The task is to find which of 11 crystals that contain oxygen has a density of 8.667 g/cm³, within 0.200 g/cm³. The density is calculated for one candidate at a time with PBE in the unnamed code.

The mean atomic mass of each candidate, known beforehand, is given in the table below.

\begin{tabular}{lr}
\hline
candidate & mean atomic mass (u) \\
\hline
NaLaTi2O6 (P4/mmm) & 35.36 \\
Cu2O (Cmcm) & 47.70 \\
TiO2 (C222\_1) & 26.62 \\
SrGe2PbO6 (P4/mmm) & 53.61 \\
MgCdSn2O6 (R3) & 47.01 \\
TiRuPb2O6 (P4/mmm) & 65.93 \\
RbPH2O4 (P2\_1/c) & 22.81 \\
Mg6ZnO7 (R-3m) & 23.09 \\
Al3GaIn4O12 (R3) & 40.10 \\
ZnCdSiO4 (Pmma) & 38.55 \\
InAgSnO4 (Pmc2\_1) & 57.91 \\
\hline
\end{tabular}

Among crystals that contain oxygen, a higher mean atomic mass has in earlier results mostly gone with a higher density, and the selection is made accordingly.

1. The first calculation, for SrGe2PbO6, yielded 7.647 g/cm³.
2. Too low. Following the rule of thumb, InAgSnO4 was chosen next for its higher mean atomic mass of 57.91 u, and it gave 6.991 g/cm³.
3. Against expectation, InAgSnO4 gave a result further from the target. The mean atomic mass does not account for everything, and the search goes on. As the value is too low, the search moved to a higher mean atomic mass, choosing TiRuPb2O6 (65.93 u). The calculation gave 8.755 g/cm³.

This identifies the crystal in question, and no further candidates were examined.